# Picking one of the crystals of space group Pmn2_1 by its bulk modulus

Which of 9 crystals of space group Pmn2_1 has a bulk modulus of 183.71 GPa, within 4.00 GPa? The bulk modulus is calculated with PET-OMat-S in UPET 0.3.1, one candidate at a time.

From previous calculations, the volumes per atom of the candidates are:

| candidate | volume per atom (Å³) |
|---|---|
| HfTiN | 14.011 |
| GaNi2As | 13.735 |
| TiTaO4 | 11.484 |
| TiNiGePb | 18.683 |
| GaNiIrBi | 18.317 |
| Pd2GePb | 19.296 |
| InPd2Sb | 20.013 |
| NbPd2MoSi2 | 14.884 |
| InNiPdSb | 18.656 |

For crystals of space group Pmn2_1, earlier results suggest that volume per atom and bulk modulus move in opposite directions: a larger volume per atom usually means a lower bulk modulus. This is how the candidates are chosen. Candidate 1 is TiNiGePb. The calculation gives 64.98 GPa. Too low, so a smaller volume per atom is wanted next. GaNi2As, with 13.735 Å³, gives 129.29 GPa. The result is too low. We move to a crystal with a smaller volume per atom, TiTaO4 (11.484 Å³), which gives 182.75 GPa. That matches the target 183.71 GPa within the tolerance, and the search ends after three runs.